The question is which of 12 crystals that contain chlorine reaches a bulk modulus of 57.9 GPa, with a tolerance of 1.0 GPa. PET-OMAD-S calculations in UPET 0.3.1 test one candidate at a time.

From earlier calculations, the formation energy of every candidate is already known.

| candidate | structure | formation energy (eV/atom) |
|---|---|---|
| CsPbCl3 | cubic perovskite | -1.54 |
| Mg2CdBiCl3 | P4/mmm | -0.94 |
| Zn4Cd2Hg2P4Br3Cl | Fmm2 | -0.39 |
| Sn2NCl | R-3m | -0.05 |
| KLaAsCl | R3m | -1.46 |
| Mg2CdPCl3 | P4/mmm | -1.16 |
| MgAg6Cl8 | Fm-3m | -0.72 |
| Na4Br3Cl | Pm-3m | -1.70 |
| RbCl | rock salt | -1.98 |
| Mg2Cd2P2BrCl | C2 | -0.68 |
| Tl2BrCl | Imma | -0.92 |
| Ba4ICl7 | Pm | -2.52 |

Among crystals that contain chlorine, a higher formation energy mostly goes with a higher bulk modulus, according to earlier results. The choice of candidate follows this.

First up is Ba4ICl7, with a result of 32.7 GPa. Since the value is too low, Mg2CdPCl3 follows, with its higher formation energy of -1.16 eV/atom. The result is 58.0 GPa. This crystal is the one that was looked for, so the search ends here.